Biaxial strain in the (001) plane as a means of setting the in-plane stress of Co2NiSi6 (I4/mmm)

At which biaxial strain in the (001) plane does the in-plane stress of Co2NiSi6 (I4/mmm) come to -5.429 GPa, within 0.500 GPa? This question is addressed by PBE calculations performed with the unnamed plane-wave code. Runs are available exclusively at -2.4, -1.2, +1.2 and +2.4 %, and no intermediate settings were examined.

An initial run at +1.2 % yields 2.376 GPa.

The present value is too high. Because more stretching needs more tensile stress, the appropriate next setting is -1.2 %, and this yields -2.451 GPa.

From a linear estimate through the last two points, the target should lie at roughly -2.7 %. At -2.4 %, the closest available setting, we obtain -5.235 GPa.

This value meets the target within the tolerance, and no further calculations are required.